### Finding the strain along [1-100] under uniaxial stress that gives HfPtSnSe6 (P3m1) a chosen volume per atom

For HfPtSnSe6 (P3m1), we look for the strain along [1-100] under uniaxial stress that gives a volume per atom of 23.57 Å³, to within 0.01 Å³. Each run is a SevenNet-0+D3(BJ) calculation in SevenNet. Only the settings -1, 0, +1 and +2 % are open to calculation, and no values in between can be tried.

We begin at +1 % and obtain 23.51 Å³. So far the value is too low. Physics gives a clear hint here: stretching a crystal usually gives it more volume. Following that hint, we move to +2 % and obtain 23.58 Å³. That is close enough to the target of 23.57 Å³, so we stop.